# A target mean nearest-neighbour distance among crystals of space group P6_3/mmc that contain oxygen

The target is a mean nearest-neighbour distance of 1.811 Å, within 0.010 Å, and the candidates are 10 crystals of space group P6_3/mmc that contain oxygen. Calculations with SevenNet-l3i5+D3(BJ) in SevenNet 0.13.0 are run for one of them at a time. We already know the mean atomic mass of all candidates, as follows.

<table>
<tr><th>candidate</th><th>mean atomic mass (u)</th></tr>
<tr><td>InCuO2</td><td>53</td></tr>
<tr><td>GaInO3</td><td>47</td></tr>
<tr><td>AlInO3</td><td>38</td></tr>
<tr><td>CuScO2</td><td>35</td></tr>
<tr><td>Na2CO3</td><td>18</td></tr>
<tr><td>TiO2</td><td>27</td></tr>
<tr><td>AlAgO2</td><td>42</td></tr>
<tr><td>NaLiCO3</td><td>15</td></tr>
<tr><td>SiO2</td><td>20</td></tr>
<tr><td>Li2CO3</td><td>12</td></tr>
</table>

For crystals of space group P6_3/mmc that contain oxygen, earlier results suggest that where the mean atomic mass is higher, the mean nearest-neighbour distance is mostly larger as well. That points us toward the next candidate.

We start with Na2CO3, which gives 1.689 Å. Since the value is too low, we pick a candidate with a higher mean atomic mass. That is TiO2, at 27 u, which yields 1.816 Å. That matches the target of 1.811 Å, so this crystal is the one sought.